### Steering TiC (rock salt) towards a target longitudinal speed of sound through the pressure

Our target is a longitudinal speed of sound of 10.29 km/s for TiC (rock salt), within 0.02 km/s, and the setting to vary is the pressure. Each run is a PBEsol calculation in VASP 6.6.1. The choice is limited, as the calculations can be carried out only at 0, 3, 6 and 12 GPa.

The first run, at 0 GPa, gives 10.15 km/s.

The search began at an extreme setting, and the result came out too low. That leaves settings on one side only. Trying 3 GPa next gives 10.28 km/s. The search is over: the run at 3 GPa gives 10.28 km/s, which meets the target of 10.29 km/s. It took two runs.